**Strain along [0001] under uniaxial stress and the band gap of ZnSe (wurtzite)**

We search for the strain along [0001] under uniaxial stress that brings the band gap of ZnSe (wurtzite) to 1.230 eV within 0.008 eV, using PBE in GPAW. The available runs cover -0.8, 0, +0.8 and +1.6 % and no settings in between.

At 0 %, the first run yields 1.212 eV. That lies below the target. One run cannot show which way to move, so the next run goes to -0.8 % and gives 1.253 eV. This search ends without a qualifying setting. The neighbouring settings -0.8 % and 0 % bracket the target of 1.230 eV, and neither falls within the tolerance. The closest result belongs to 0 %, at 1.212 eV. Linear interpolation between the two results gives about -0.35 % for the target.